## Setting the minimum direct gap of MgCdS2 (P3m1) by variation of strain along [11-20] under uniaxial stress

For MgCdS2 (P3m1), the strain along [11-20] under uniaxial stress was sought at which the minimum direct gap equalled 1.87 eV to within 0.01 eV. The minimum direct gap was calculated with PBE using Quantum ESPRESSO 7.5. Runs were possible only at the following settings: 0, +1.5, +3 and +4.5 %.

At +4.5 %, the initial calculation yielded 1.77 eV.

Since the first run already lay at an end of the range and fell below the target, the remaining choices lay on a single side. The search moved to +1.5 %, where the result was 1.87 eV.

The value was within the tolerance, so the search concluded after two runs.